Finding the pressure that gives Al2InAs2P (I-4m2) a chosen volume per atom

At which pressure does the volume per atom of Al2InAs2P (I-4m2) reach 23.586 Å³, within 0.030 Å³? We answer this with calculations using r2SCAN in the unnamed plane-wave code. For this question, the set of allowed settings is fixed: 0, 0.5, 1 and 2 GPa.

The first setting tried is 0 GPa, which gives 23.733 Å³. The next run uses 1 GPa and gives 23.423 Å³. This choice follows from two facts: the value so far is too high, and pressure lowers the volume per atom. A straight line through the last two runs reaches the target at about 0.47 GPa. The nearest available setting is 0.5 GPa, and it gives 23.575 Å³. The run at 0.5 GPa gives 23.575 Å³ and meets the target. In total, three runs were made.